## Search over strain along [110] under uniaxial stress for a chosen mean nearest-neighbour distance of ScAlInN3 (I4mm)

At which strain along [110] under uniaxial stress does the mean nearest-neighbour distance of ScAlInN3 (I4mm) come to 2.0712 Å, within 0.0006 Å? The search answers this with PET-OMAD-S calculations in UPET. Calculations are available only at -1, 0, +1 and +2 %.

The search starts at 0 %. The result is 2.0758 Å. This value is too high. One run does not show which way to go. A second run is therefore made at +2 %. It gives 2.0666 Å. A linear estimate from the last two runs puts the target near +1.0 %. The closest setting that can be used is +1 %. The run there gives 2.0710 Å. The result matches the target of 2.0712 Å within the tolerance. No further run is needed.